Using PBE in VASP, the density of states near the Fermi level is calculated for one candidate after another, in order to find which of 8 crystals of space group I-4m2 that contain germanium reaches 0.225 states/eV per atom within 0.010 states/eV per atom. The mean nearest-neighbour distance of each candidate is known from earlier calculations and is listed below.

```
candidate  mean nearest-neighbour distance (Å)
Ge5SnPb4                                  2.76
Si3GeC2                                   2.00
LaMnCuGe2                                 2.65
GeSn3C2                                   2.32
LaFePtGe2                                 2.66
ScGaGeS4                                  2.53
HfSi4Ge5                                  2.45
ScGaGeTe4                                 2.92
```

Since earlier results for crystals of space group I-4m2 that contain germanium show that a larger mean nearest-neighbour distance mostly accompanies a higher density of states near the Fermi level, this relation serves as a guide in choosing among the candidates.

The first crystal calculated is LaFePtGe2, with a result of 0.924 states/eV per atom. The result lies above the target. The next choice is therefore Si3GeC2, whose mean nearest-neighbour distance of 2.00 Å is smaller. Its result is 0.201 states/eV per atom. The value is too low. Taking GeSn3C2 next, whose mean nearest-neighbour distance is 2.32 Å and thus larger, gives 0.125 states/eV per atom. The result for GeSn3C2 moved away from the target, contrary to the rule of thumb. The mean nearest-neighbour distance is therefore not all that determines the result. The search continues. Since the value is too low, a candidate with a larger mean nearest-neighbour distance is chosen, namely HfSi4Ge5 (2.45 Å). The calculation gives 0.229 states/eV per atom. As this agrees with the target value of 0.225 states/eV per atom within the tolerance, this crystal is the one sought.